Searching crystals that contain nitrogen for a target bulk modulus

The aim is to find, among 12 crystals that contain nitrogen, one whose bulk modulus comes to 187.2 GPa, within 6.0 GPa. I ran PET-OMAD-S in UPET 0.3.1 for one candidate at a time. From earlier calculations I already have the formation energy of every candidate. They are listed here:

| candidate | structure | formation energy (eV/atom) |
|---|---|---|
| Al6AsPN4 | P3m1 | −0.868 |
| Zr2Nb2CN3 | P4mm | −1.433 |
| HfV5CN5 | P3m1 | −1.169 |
| YAlInN3 | Cm | −0.937 |
| Nb3CN2 | C2/m | −1.020 |
| ScAl2InN4 | R-3m | −1.080 |
| YAlGa2N4 | P2/m | −0.748 |
| ZrTiN2 | P4/mmm | −1.893 |
| Ta3Nb3P4N2 | C2 | −0.900 |
| YTi3N4 | Pm-3m | −1.735 |
| Si3Ge3N8 | P3 | −0.725 |
| HfIn3N4 | Pm-3m | −0.276 |

I chose candidates using a trend from earlier results for crystals that contain nitrogen. Within this group, a higher formation energy is mostly accompanied by a lower bulk modulus.

For the first candidate, Si3Ge3N8, I obtained 196.8 GPa.

The result was above the target, so the next run was HfIn3N4, with its higher formation energy of −0.276 eV/atom. It gave 184.0 GPa.

The value is close enough to 187.2 GPa, so this crystal is the one I wanted, found after two runs.